## Tuning the density of Al5As4P (I-4) by biaxial strain in the (001) plane

This page records a search for the biaxial strain in the (001) plane that brings the density of Al5As4P (I-4) to 3.569 g/cm³ (tolerance 0.009 g/cm³), using PBEsol as implemented in VASP. Runs can be carried out at -4.5, -3, -1.5 and 0 % and at no other settings.

At 0 %, the initial calculation yields 3.452 g/cm³. The result up to this point is too low. Given that stretching a crystal usually lowers its density, the setting -1.5 % is taken next, and it gives 3.505 g/cm³. From a linear estimate based on the last two runs, about -3.3 % is expected to give the target. The calculation is therefore run at -3 % and returns 3.563 g/cm³. As this lies within the tolerance around the target value, 3.569 g/cm³, the search stops here after three runs.